Which of the phosphorus-doped crystals has the wanted substitution energy

This entry searches 10 phosphorus-doped crystals for one with a substitution energy of 2.1 eV, within 0.2 eV. Each candidate is calculated in turn with PBE in VASP.

Here are the candidates together with their change in volume per atom, as found in earlier calculations.

| candidate | crystal structure | defect | change in volume (%) |
|---|---|---|---|
| BaSi2 | Pnma | P-doped, cell of 24 atoms | -0.676 |
| TeS3 | Im-3m | P-doped, cell of 32 atoms | -1.591 |
| Nb3AlCN3 | Pmm2 | P-doped, cell of 32 atoms | 3.473 |
| AlInCdO4 | Imma | P-doped, cell of 28 atoms | 4.024 |
| Si3Ge2 | Cm | P-doped, cell of 30 atoms | -0.523 |
| CdPt5As | P4/mmm | P-doped, cell of 28 atoms | -1.057 |
| Si5GeC4 | Cm | P-doped, cell of 30 atoms | -0.487 |
| Si | diamond | P-doped, cell of 54 atoms | -0.478 |
| Si5SnC6 | Cm | P-doped, cell of 24 atoms | 5.054 |
| GaInO3 | P6_3/mmc | P-doped, cell of 30 atoms | 4.585 |

Among phosphorus-doped crystals, a larger change in volume per atom has mostly gone with a higher substitution energy in earlier results. That is a useful guide for picking the next candidate.

The first crystal calculated is P-doped Si. Its substitution energy is 0.2 eV. To bring the value up, a crystal with a larger change in volume per atom is needed. P-doped Nb3AlCN3, with a change in volume per atom of 3.473 %, gives 1.5 eV. Since the result is below the target, a crystal with a larger change in volume per atom comes next. P-doped AlInCdO4, at 4.024 %, gives 5.9 eV. Here the search comes to an end. Going by the rule that guided it and the results in hand, the crystal being sought would have a change in volume per atom between 3.473 % and 4.024 %. None of the candidates still untried falls there. For reference, the closest result was 1.5 eV, obtained for P-doped Nb3AlCN3.